At what biaxial strain in the (0001) plane does the volume per atom of Al2GaInP4 (R3m) reach 21.83 Å³, within 0.05 Å³? Calculations with PBE in VASP answer this question. The available runs are limited to -3, -2, -1 and 0 %.

Starting at 0 %, we obtain 22.17 Å³.

The value so far is too high. It is known that stretching a crystal usually gives it more volume. The next setting is therefore -1 %, on the side this points to. It gives 21.84 Å³. With this result the target is met within the tolerance. In total the search took two runs.